### Finding a target formation energy among crystals that contain zirconium

Among 10 crystals that contain zirconium, we look for one whose formation energy is −0.5240 eV/atom, to within 0.0900 eV/atom. Each candidate is calculated separately with PBEsol, using VASP 6.6.1. The following table gives the mean nearest-neighbour distance for each candidate, as obtained in earlier calculations.

| candidate | structure | mean nearest-neighbour distance (Å) |
|---|---|---|
| LiZr4CuSb6 | I-42m | 2.8606 |
| ZrTiSi2 | Pmc2_1 | 2.5288 |
| ZrTiPb2O6 | I4/m | 2.1106 |
| CaZrPb2O6 | P4mm | 2.1445 |
| ZrNi4Pd | F-43m | 2.4957 |
| ZrHfTeO3 | Pmm2 | 2.1672 |
| ZrHfNO | R3m | 2.2160 |
| ZrHf2CN2 | Pm | 2.2564 |
| ZrSiO4 | Ima2 | 1.7276 |
| ZrHfGe2O8 | Cm | 1.8653 |

For crystals that contain zirconium, earlier results suggest a simple trend: the mean nearest-neighbour distance and the formation energy tend to rise together, so a larger mean nearest-neighbour distance mostly means a higher formation energy. We let this trend guide the search.

The first candidate is ZrTiSi2, and its formation energy comes out as −0.8985 eV/atom. This is too low, so we turn to a crystal with a larger mean nearest-neighbour distance: LiZr4CuSb6, whose mean nearest-neighbour distance is 2.8606 Å. It gives −0.5450 eV/atom. This is close enough to the target, so we have found the crystal in question.